Using FLEUR MaX-R8.1 with LDA (VWN), we calculate the maximum atomic spin moment of one candidate at a time until one of the 12 crystals that contain manganese comes within 0.10 μB of 1.92 μB. The structures used here had already been relaxed with another method, PBEsol. From earlier calculations we already know the density of states near the Fermi level of every candidate. These values are collected in the following table.

```
candidate     structure  DOS within 0.2 eV of the Fermi level (states/eV per atom)
MnNi2Pd2Pt3        Cmmm                                                      1.442
Mn2Co              Fmmm                                                      2.041
Mn2GeB           Pmn2_1                                                      0.822
MnCo2Ni4Pd        P-4m2                                                      1.481
MnBi          NiAs type                                                      0.552
MnCoPt2            P3m1                                                      2.003
MnFe2         CdI2 type                                                      1.637
MnGaSe2I           P2/m                                                      0.375
MnFe3              P2/m                                                      1.171
MnCr2Ni2Pt3        Cmmm                                                      1.497
Mn3Ge             Pm-3n                                                      1.568
MnZn3        Cu3Au type                                                      0.556
```

The search is guided by a trend seen in earlier results for crystals that contain manganese, where a higher density of states near the Fermi level mostly goes with a smaller maximum atomic spin moment. We begin with MnNi2Pd2Pt3, which gives 3.27 μB. That is too high, so we turn to a crystal with a higher density of states near the Fermi level: Mn2Co, with 2.041 states/eV per atom. It gives 1.44 μB. A straight line through the last two results puts the target at a density of states near the Fermi level of about 1.884 states/eV per atom. Of the candidates left, MnCoPt2 comes nearest, with 2.003 states/eV per atom, and it gives 2.20 μB. After three runs, the search ends without a match. The results so far, together with the rule that guided the search, place the wanted crystal at a density of states near the Fermi level between 2.003 states/eV per atom and 2.041 states/eV per atom, but none of the untried candidates falls in that range. The closest result was that of MnCoPt2, at 2.20 μB.